This search looks for the strain along [1-100] under uniaxial stress at which the volume per atom of ZrCo6Si3Ge3 (P-6m2) comes to 12.40 Å³, within 0.01 Å³. Each run uses PBEsol in GPAW 26.7.0. Only the values -0.8, 0, +0.8 and +1.6 % can be sampled in the calculations.

The first run, at 0 %, gives 12.28 Å³.

The value so far is too low. We know that stretching a crystal usually gives it more volume. The next run therefore used +0.8 %. It gave 12.34 Å³.

From a straight line through the last two points, the target lies at about +1.60 %. The run at +1.6 % gives 12.39 Å³.

This is within the tolerance of the target. The search ends here.